This entry determines, by PBEsol calculations in VASP, the share of Cl replaced by Br at which CuCl (zinc blende) attains a band gap of 0.532 eV within 0.006 eV. Calculations can be done at 0, 25, 50, 75 and 100 % and at no other settings.

I start at 0 % and obtain 0.551 eV. The first run used a setting at one end of the available range, and its result was too high. Only the settings on one side of it are left, so I run 25 % next. It gives 0.534 eV. This result lies close enough to 0.532 eV, and the search ends after two runs.